The question is this. At which biaxial strain in the (100) plane does the volume per atom of Rb6Br5Cl (C2/m) reach 33.37 Å³, within 0.04 Å³? We answer it with calculations using PBEsol in VASP. The choice is restricted. Runs are possible at -1, -0.5, 0, +0.5 and +1 %, and not at values in between.

A first calculation at 0 % gives 33.13 Å³.

Here the result is too low. Since stretching a crystal usually gives it more volume, we can tell where to look rather than guess. The next run uses +1 %, and it yields 33.58 Å³.

From the last two points, a straight line predicts the target at roughly +0.53 %. At +0.5 %, the nearest available setting, we get 33.36 Å³.

This is within the tolerance of the target, so the search ends after three runs.